Suppose a maximum zone-centre phonon frequency without LO shift of 252.84 cm⁻¹ is required, within 3.00 cm⁻¹. Which of 13 crystals of space group P-3m1 provides it? We calculate candidates one at a time, using LAMMPS with EAM. Before starting, we collect the mean nearest-neighbour distance of each candidate from earlier calculations in a table.

```
candidate  mean nearest-neighbour distance (Å)
FeCo3                                     2.51
Co2Pd                                     2.54
Fe2Ni3                                    2.46
Al3Ag2                                    2.70
TaW2                                      2.76
WMo2                                      2.73
FePt5                                     2.67
FePd                                      2.60
Ni5Pd                                     2.51
FeCoNi2                                   2.50
Fe5Ni                                     2.54
Cu5Pt                                     2.55
Ni2Pt                                     2.50
```

For crystals of space group P-3m1, a larger mean nearest-neighbour distance mostly goes with a lower maximum zone-centre phonon frequency without LO shift, as earlier results show. We use this to choose.

A first calculation on Fe2Ni3 returns 414.29 cm⁻¹. Too high, then. Next is WMo2, whose mean nearest-neighbour distance of 2.73 Å is larger, and it yields 254.21 cm⁻¹. That result matches the target of 252.84 cm⁻¹, and the search stops after two runs.